# Which of the crystals of space group Pmm2 has the required density

We seek, among 13 crystals of space group Pmm2, a crystal whose density is 15.650 g/cm³ to within 0.200 g/cm³. Each candidate is calculated in turn using PBEsol in VASP.

The candidates and their known mean atomic masses:

| candidate | mean atomic mass (u) |
|---|---|
| ZrNbGe2O6 | 42.54 |
| TiTaNbN3 | 60.62 |
| NbAg5Sn2 | 108.71 |
| Cs5Rb6NaO12 | 58.01 |
| CuPd2AsP | 76.46 |
| Sr2ScNbO6 | 40.91 |
| ZrNiSi2 | 51.52 |
| KYSO | 44.02 |
| CoPtAsP | 89.98 |
| ZrTi2NbSi8 | 42.05 |
| AlInSbN | 69.39 |
| Al3InSb2As2 | 73.64 |
| Fe2Ni2AuPt3 | 126.41 |

Among crystals of space group Pmm2, a higher mean atomic mass mostly goes with a higher density, according to earlier results. The search uses this rule.

A first calculation, for ZrNiSi2, yields a density of 5.795 g/cm³. The result is below target, so a higher mean atomic mass is called for. Fe2Ni2AuPt3 has 126.41 u and comes out at 15.612 g/cm³. The result meets the target of 15.650 g/cm³, so this is the crystal that was looked for.